Using SevenNet with SevenNet-0, I searched for the strain along [0001] under uniaxial stress at which the transverse strain of GaInSb2 (R3m) comes to -0.754 %, within 0.080 %. The runs are limited to the following settings: -2.4, -1.2, +1.2 and +2.4 %.

The first calculation, at -1.2 %, gives 0.403 %.
The value so far is too high. Since a crystal that is stretched in one direction usually shrinks across it, the next run goes to +1.2 %, which gives -0.395 %.
A straight line through the last two runs reaches the target at about +2.3 %. The nearest available setting is +2.4 %, which gives -0.794 %.
That meets the target of -0.754 % within the tolerance. The search is finished.